# The band gap of crystals of three elements: a search for a set value

Which of 12 crystals of three elements has a band gap of 8.53 eV, within 0.20 eV? We calculate the band gap for one candidate at a time, with G0W0@PBE in ABINIT 10.8.3. The crystal structures were relaxed beforehand with PBE. The table gives the known mean atomic mass of each candidate.

| candidate | mean atomic mass (u) |
|---|---|
| ZnCd2Se3 (P3m1) | 87.9 |
| LaAlO3 (P3m1) | 42.8 |
| Zn3Te2Se (P3m1) | 88.4 |
| YTaO4 (P-4m2) | 55.6 |
| AlNO4 (I-4) | 17.5 |
| NaNbO3 (cubic perovskite) | 32.8 |
| KNbO3 (R3m) | 36.0 |
| CaZrO3 (cubic perovskite) | 35.9 |
| SnPbO3 (P4mm) | 74.8 |
| Ag4SO (P-43m) | 79.9 |
| YClO (P4/nmm) | 46.8 |
| LaScO3 (P3m1) | 46.4 |

For crystals of three elements, earlier results link mean atomic mass and band gap. Where the mean atomic mass is higher, the band gap is mostly smaller. This helps us pick candidates.

1. Our first choice is YTaO4. The calculated band gap is 3.84 eV.
2. The result is too low. A crystal with a lower mean atomic mass should help. We choose NaNbO3, at 32.8 u, and get 2.50 eV.
3. This goes against our guide. The result for NaNbO3 is further from the target. Clearly the mean atomic mass does not decide everything. The search goes on. To bring the value up, the next candidate needs a lower mean atomic mass. That is AlNO4, with 17.5 u, which gives 8.43 eV.

The result is close enough to 8.53 eV, and the search stops here.